**Finding the biaxial strain in the (001) plane at which In3AuSn (Cm) reaches a target density**

At which biaxial strain in the (001) plane does the density of In3AuSn (Cm) come to 8.90 g/cm³, within 0.02 g/cm³? This was determined from PBEsol calculations in VASP. Only the settings -2.4, -1.2, 0, +1.2 and +2.4 % are accessible in the present set of runs.

Starting from +1.2 %, we obtain 9.01 g/cm³.
At this stage the result was too high. It is known that stretching a crystal usually lowers its density, so +2.4 % was chosen next, giving 8.89 g/cm³.
Since this result is within the tolerance, no further runs were needed. In total, the search took two runs.
Between the runs, interpolation places 8.90 g/cm³ at about +2.30 %.